At what pressure does the volume per atom of CaS (rock salt) reach 22.866 Å³, within 0.040 Å³? Calculations with PET-MAD-S 1.6 in UPET 0.3.1 answer the question. The calculations could be run only at 0, 0.5, 1, 1.5 and 2 GPa.

We start at 0 GPa. The result is 23.223 Å³.

The value stands too high at this point. Because pressure lowers the volume per atom, the right move is clear. The search goes to 1 GPa. There it finds 22.851 Å³.

This result is close enough to the target of 22.866 Å³. The search is over after two runs.